This section looks for a density of states near the Fermi level of 0.47 states/eV per atom, within 0.03 states/eV per atom, among 14 films with (010) faces. We compute the density of states near the Fermi level of each candidate separately, with PBEsol in Quantum ESPRESSO.

Earlier calculations provide the mean nearest-neighbour distance for each candidate, as listed in the table.

| candidate | crystal structure | film | mean nearest-neighbour distance (Å) |
|---|---|---|---|
| Zr2GaSb(010) | Amm2 | 5.8 Å | 2.7517 |
| AgW3(010) | Cmmm | 8.8 Å | 2.6448 |
| Zr2NbCN2(010) | Imm2 | 6.8 Å | 2.1852 |
| W3MoSi8(010) | Immm | 3.9 Å | 2.4944 |
| NaCa2MgSi2(010) | – | 9 Å, Na at the surface | 2.8235 |
| NbW2Mo2(010) | Fmm2 | 4.5 Å | 2.5582 |
| IrWO4(010) | Cmmm | 6.7 Å | 1.9643 |
| Ti4CN3(010) | C2/m | 6.0 Å | 1.9974 |
| CrPbO4(010) | Cmmm | 10.1 Å | 1.9451 |
| TiWAsP(010) | Imm2 | 8.3 Å | 2.4369 |
| CoNiPt(010) | Imm2 | 5.4 Å | 2.4792 |
| Fe3Co(010) | Cmmm | 7.9 Å | 2.3933 |
| WMo(010) | Cmme | 8.9 Å | 2.6567 |
| Zr2HfCN2(010) | Imm2 | 4.6 Å | 2.2004 |

Earlier results for films with (010) faces show that those with a larger mean nearest-neighbour distance mostly have a higher density of states near the Fermi level. This guides the choice of candidate. The first candidate is NaCa2MgSi2(010). Its density of states near the Fermi level comes out at 0.62 states/eV per atom. The value exceeds the target. A smaller mean nearest-neighbour distance is called for. WMo(010) has 2.6567 Å and gives 0.81 states/eV per atom. The result for WMo(010) moved away from the target. This goes against the rule of thumb. So the mean nearest-neighbour distance is not all that counts. The search goes on. Since the result is too high, Fe3Co(010) comes next. Its mean nearest-neighbour distance of 2.3933 Å is smaller. The calculation gives 0.89 states/eV per atom. The calculation for Fe3Co(010) moved away from the target. So the rule based on the mean nearest-neighbour distance does not always hold. The search proceeds. Since the result is too high, IrWO4(010) comes next. Its mean nearest-neighbour distance of 1.9643 Å is smaller. The calculation gives 0.80 states/eV per atom. This is too high. So a crystal with a smaller mean nearest-neighbour distance is next: CrPbO4(010), with a mean nearest-neighbour distance of 1.9451 Å. It gives 0.48 states/eV per atom. This is the crystal that was looked for. The search took five runs.